We want the mean nearest-neighbour distance of Si (diamond) to be 2.3510 Å, give or take 0.0007 Å. The setting we change is the strain along [001] under uniaxial stress. Each run is a WC calculation in GPAW 26.7.0. Pick from -2, -1, 0, +1 and +2 %. Those are the only settings we can run.

At +2 %, the first run gives 2.3617 Å. The last value was too high. Since stretching a crystal usually moves its atoms apart, the right move is toward +1 %. The result there is 2.3580 Å. A straight line through the last two points meets the target at roughly -0.9 %. So we try -1 % next. The result is 2.3513 Å. This is close enough to the target of 2.3510 Å, and we stop after three runs.